At what biaxial strain in the (001) plane does the mean nearest-neighbour distance of Ga2SbAs (P-4m2) reach 2.579 Å, to within 0.002 Å? This is answered with a series of MACE-MPA-0 calculations in MACE. Runs are possible at -2.4, -1.2, 0, +1.2 and +2.4 % and at no other setting.

The first run, at 0 %, gives 2.559 Å.

Because stretching a crystal usually moves its atoms apart and the current value is too low, the workflow selects +1.2 % as the next setting. It returns 2.570 Å.

The last two runs, joined by a straight line, point to about +2.2 %. Running at the nearest available setting, +2.4 %, gives 2.580 Å.

This meets the target of 2.579 Å within the tolerance, which concludes the search.